### Finding a wanted minimum direct gap among crystals that contain gallium

Among 13 crystals that contain gallium, I wanted to find one with a minimum direct gap of 0.73 eV, allowing 0.09 eV. Rather than calculating all of them, I computed the minimum direct gap with LDA (VWN) in FLEUR MaX-R8.1 for one candidate after another. The crystal structures used here had previously been relaxed with PBEsol.

The candidates and their known mean atomic masses are as follows.

| candidate | mean atomic mass (u) |
|---|---|
| YGa2InO6 (P-3m1) | 43.9 |
| GaAgO2 (P6_3/mmc) | 52.4 |
| GaAlSb2 (P-4m2) | 85.1 |
| Al3GaAs2P2 (Pm) | 45.3 |
| Sc2GaInO6 (Cm) | 37.0 |
| GaN (rock salt) | 41.9 |
| GaInP2 (P-4m2) | 61.6 |
| GaAlAs2 (P-4m2) | 61.6 |
| GaAlP2 (P3m1) | 39.7 |
| LuGaO3 (P6_3/mmc) | 58.5 |
| ScGaN2 (P3m1) | 35.7 |
| GaAlP2 (P-4m2) | 39.7 |
| GaInN2 (R-3m) | 53.1 |

In earlier results for crystals that contain gallium, the mean atomic mass and the minimum direct gap have mostly moved in opposite directions, a higher mean atomic mass going with a smaller minimum direct gap. I follow this trend in picking the next candidate.

1. I began with ScGaN2, for which the minimum direct gap comes out as 2.29 eV.
2. Too high. The next choice is therefore LuGaO3, with a higher mean atomic mass of 58.5 u. Its result is 2.73 eV.
3. The result for LuGaO3 does not follow the rule of thumb and lies further from the target. The mean atomic mass is therefore not the only factor, and I continue. Since the value exceeds the target, the next candidate should have a higher mean atomic mass. I chose GaAlSb2 (85.1 u) and obtained 0.46 eV.
4. As the value is too low, I went on to GaInP2, whose mean atomic mass of 61.6 u is lower. The calculation gives 0.79 eV.

I stop here, since this crystal meets the target of 0.73 eV.